**Search over pressure for a target volume per atom in ScP (rock salt)**

Calculations with MACE-MPA-0 in MACE 0.3.16 determine at which pressure the volume per atom of ScP (rock salt) comes to 18.07 Å³ within 0.10 Å³. The available settings are limited to 0, 4, 8, 12 and 16 GPa.

A first run at 0 GPa gives a value of 18.74 Å³.

The current value is too high. Since pressure lowers the volume per atom, the next run uses 8 GPa and gives 17.48 Å³.

From a straight line through the two most recent runs, the target lies at roughly 4.3 GPa. At 4 GPa, the closest available setting, we find 18.05 Å³.

This value is within the tolerance, which ends the search.

The following table collects every run from this section, in the order of execution.

```
pressure (GPa)  volume per atom (Å³)
0                              18.74
8                              17.48
4                              18.05
```